Which of the crystals that contain cadmium has the formation energy I need

Goal: find which of 15 crystals that contain cadmium comes to a formation energy of −0.676 eV/atom, within 0.040 eV/atom. I ran PBE in Quantum ESPRESSO, one candidate after another.

Known mean atomic mass of the candidates:

```
candidate   structure  mean atomic mass (u)
Zn2CdSe3           Cm                 80.01
Cd3Te2Se         Imm2                111.90
MgCdTe2        Pmn2_1                 97.98
Cd4SiSnO8       F-43m                 51.74
YCd2           P6/mmm                104.58
Cd4HgS5           R3m                 81.05
HgCdSe2          P3m1                117.74
Cd2TeS           P3m1                 96.12
ZnCd2Te3       P6_3mc                112.17
MgZn3CdSe5        R3m                 72.77
Be3Cd3Se5S       P3m1                 65.93
MgZn2Cd2O5        R3m                 45.99
MnCdO2           Pmmm                 49.84
Na4Tl3Cd        P-4m2                102.19
ZnCdCu2F8        Cccm                 38.07
```

In earlier results for crystals that contain cadmium, the formation energy is mostly higher when the mean atomic mass is higher. This trend guides the choice. I started with Cd3Te2Se, which gives −0.499 eV/atom. Too high. I moved to Na4Tl3Cd, whose mean atomic mass is lower at 102.19 u, and got −0.129 eV/atom. Na4Tl3Cd did not follow the rule of thumb and moved away from the target, so mean atomic mass alone does not decide it. The search goes on. Since the result is above the target, I picked MgZn3CdSe5, with a lower mean atomic mass of 72.77 u. Its result is −0.779 eV/atom. The linear estimate from the last two points gives a mean atomic mass of about 77.43 u. Of the remaining crystals, Zn2CdSe3 comes closest at 80.01 u, with −0.661 eV/atom. This is the crystal I was looking for, so the search ends here.